At which biaxial strain in the (111) plane does the in-plane stress of Ba2ZrPbO6 (Fm-3m) reach 2.521 GPa, to within 0.500 GPa? We answer this with MACE-MPA-0 calculations in MACE. The set of possible settings is limited to -2, -1, +1 and +2 %.

The search begins with a run at -2 %, which gives -4.767 GPa.
The current result is too low. We know that more stretching needs more tensile stress, so we move to -1 %, and the value there is -2.322 GPa.
From the last two runs, a linear estimate places the target at about +1.0 %. At +1 %, the nearest available setting, we obtain 2.210 GPa.
That is within the tolerance, which ends the search after three runs.